The question: which of 9 crystals of space group P-3m1 has a density of 2.871 g/cm³, within 0.100 g/cm³? The density is calculated with LDA in VASP, for one candidate at a time. The known values of mean atomic mass for the candidates are as follows.

| candidate | mean atomic mass (u) |
|---|---|
| Sc2C | 33.97 |
| SrAl2Cl2 | 42.50 |
| Mg2ZnO3 | 27.00 |
| Mg2Sb3 | 82.78 |
| SrAl2Ge2 | 57.37 |
| Ta3N | 139.21 |
| SrMg | 55.96 |
| CaMg2Bi2 | 101.33 |
| Al3Cu2 | 41.61 |

For crystals of space group P-3m1, earlier results link mean atomic mass and density. Where the mean atomic mass is higher, the density is mostly higher too. That steers the search.

1. Our first choice is SrAl2Ge2. The calculation gives 4.324 g/cm³.
2. Too high. The next candidate should have a lower mean atomic mass. We take SrAl2Cl2 (42.50 u), which gives 2.893 g/cm³.

With 2.893 g/cm³, SrAl2Cl2 is on target. We needed two runs.